Tuning the minimum direct gap of Na3ClO (Pm-3m) by biaxial strain in the (001) plane

For Na3ClO (Pm-3m), the biaxial strain in the (001) plane is varied until the minimum direct gap comes within 0.010 eV of 2.064 eV, with each setting calculated in the unnamed plane-wave code at the LDA level. Only the settings -2, -1, 0, +1 and +2 % are available for runs.

A first calculation at 0 % yields 2.192 eV. As the value exceeds the target and the direction of change is not yet known, a further run at +1 % is carried out. It yields 2.126 eV. From a linear estimate based on the last two results, the target is expected near +1.9 %. The closest setting that can be used is +2 %, where 2.062 eV is obtained. The target is thereby met within the tolerance, so no further runs are made.